In this example we search for a value of the pressure. At that value, the minimum direct gap of GaAs (zinc blende) should be 1.49 eV, give or take 0.04 eV. We use HSE06@PBE in GPAW for every run. Keep in mind how the structures were prepared. They were relaxed earlier with PBEsol. Only the following settings can be chosen for a run: 0, 2, 4, 6 and 8 GPa.

Our starting point is 6 GPa. There the calculation gives 1.91 eV.

This value is too high. One run does not tell us which way to go. So we make a second run at 2 GPa, which gives 1.50 eV.

This is within the tolerance. So the search stops here.